**Searching crystals that contain hafnium for a given effective electron mass**

Which of 8 crystals that contain hafnium has an effective electron mass of 0.5 mₑ, within 0.1 mₑ? The effective electron mass is calculated for one candidate at a time with AM05 in VASP 6.6.1. Before these calculations, the structures were relaxed with PBE. For each candidate, the band gap is already known from previous calculations. The table below shows these values.

| candidate | band gap (eV) |
|---|---|
| Hf2SiN4 (Cc) | 2.23 |
| Hf2Sn3O10 (Cmmm) | 2.13 |
| Hf3TiS8 (P-4m2) | 0.31 |
| Ba2ZrHfSO5 (Imma) | 2.41 |
| HfTi2Pb3O9 (P4/mmm) | 1.59 |
| Zr2HfSiO8 (Pmm2) | 1.65 |
| Hf4SeS7 (R3m) | 0.50 |
| Zr2HfO6 (P-3m1) | 3.33 |

In earlier results for crystals that contain hafnium, the band gap and the effective electron mass mostly rise together, so a larger band gap points to a larger effective electron mass. This rule informs the choice.

The search starts with Hf2Sn3O10. The result is 0.3 mₑ. Since the value is too low, the next candidate should have a larger band gap. For Ba2ZrHfSO5 (2.41 eV), the result is 0.5 mₑ. The tolerance is satisfied. The search ends with this crystal.